At which biaxial strain in the (0001) plane does the static permittivity of Na3I2Br (P-3m1) come to 8.25, within 0.06? We answer this with calculations using PBE in Quantum ESPRESSO. Only the settings 0, +1, +2 and +3 % were available for the calculations.

At 0 %, the first calculation gives 7.98.

With the first run at an extreme setting and its value too low, every remaining setting lies on one side of it. Of these, we take +1 % next, and it gives 8.29.

Since the result now agrees with the target within the tolerance, no further runs are needed.

From interpolation between the runs, exactly 8.25 corresponds to roughly +0.87 %.